We search 13 crystals of space group P3m1 that contain selenium for a minimum direct gap of 2.831 eV, within 0.100 eV. Each candidate is calculated in turn with GLLB-SC in GPAW. These calculations start from structures relaxed beforehand with PBE. The known mean atomic mass of the candidates is as follows.

\begin{tabular}{lr}
\hline
candidate & mean atomic mass (u) \\
\hline
MgZnSe2 & 61.9 \\
ZnCd2PbSe4 & 101.7 \\
MgCd3Te2Se2 & 96.8 \\
MgGeSe2 & 63.7 \\
Mg3Te2Se & 67.8 \\
Cd4Te3Se & 113.9 \\
MgCd2TeSe2 & 89.1 \\
MgHg2SeS2 & 94.8 \\
Cd6Se5S & 91.8 \\
MgCd3SeS3 & 67.1 \\
Zn2Be2SeS3 & 40.5 \\
CdPbSeS & 107.7 \\
ZnCd3Se4 & 89.8 \\
\hline
\end{tabular}

Among crystals of space group P3m1 that contain selenium, earlier results link a higher mean atomic mass to a smaller minimum direct gap in most cases. This guides the search. We start with MgHg2SeS2. The calculated minimum direct gap is 0.829 eV. The result is too low. We turn to a lower mean atomic mass and choose MgZnSe2 (61.9 u). It yields 2.777 eV. This is the crystal that was sought.